**Determination of the strain along a shortest lattice vector under uniaxial stress at which WS2 (single layer) attains a target minimum direct gap**

The strain along a shortest lattice vector under uniaxial stress at which the minimum direct gap of WS2 (single layer) reaches 2.267 eV, within 0.004 eV, was sought by calculations at the HSE06 level with VASP. Prior to these calculations, the structures were relaxed with r2SCAN. Runs are available at -0.5, 0, +0.5 and +1 % only.

A first calculation was made at 0 %, yielding 2.297 eV. The first value lies above the target. To establish which way to proceed, a second run was carried out at +1 %. The result was 2.237 eV.

A straight line through the last two runs reaches the target at about +0.50 %. The nearest available setting, +0.5 %, was used next and gave 2.266 eV. The tolerance is met, and the search is concluded with three runs in total.